Finding a target density among crystals of two elements

Using PBEsol in GPAW, we calculate the density of candidates from a set of 11 crystals of two elements, one at a time, until one lies within 0.40 g/cm³ of 1.74 g/cm³. The table below lists the mean atomic mass of each candidate, which is already known.

```
candidate,mean atomic mass (u)
Rb2S (Pnma),67.7
AlNi3 (Cu3Au type),50.8
PtGe (P-6m2),133.9
LiMg3 (Fm-3m),20.0
GeSn (NiAs type),95.7
TaC (P6_3/mmc),96.5
WO2 (rutile),71.9
ZrV2 (cubic Laves),64.4
ZrH2 (I4/mmm),31.1
GeTe (wurtzite),100.1
SiGe3 (R3m),61.5
```

Earlier results for crystals of two elements show that those with a higher mean atomic mass mostly have a higher density. We use this to guide the choice. We start with SiGe3, which gives 4.60 g/cm³. We are above the target. The next crystal, ZrH2, has a lower mean atomic mass (31.1 u) and gives 5.81 g/cm³. The result for ZrH2 breaks the rule of thumb, a reminder that the mean atomic mass is not the only factor. The search continues. Since the result is too high, the next candidate should have a lower mean atomic mass. We take LiMg3 (20.0 u) and get 1.56 g/cm³. With this result, the crystal we were after has been found.